# Finding the share of Cu replaced by Ag that gives CuPSe (Pnma) a target volume per atom

For CuPSe (Pnma), the goal is a volume per atom of 20.59 Å³ within 0.20 Å³, and PBEsol calculations in VASP are used to find the share of Cu replaced by Ag that achieves it. Only the settings 0, 25, 50, 75 and 100 % were available for the calculations, and any answer must be drawn from them.

At 75 %, the initial run gives 21.25 Å³. Since the value is too high and one point gives no direction, we try 100 % next, which yields 22.01 Å³. A straight line through the last two runs reaches the target at about 53 %. The nearest available setting is 50 %, which gives 20.53 Å³. The value is therefore acceptable, and the search concludes after three runs in total.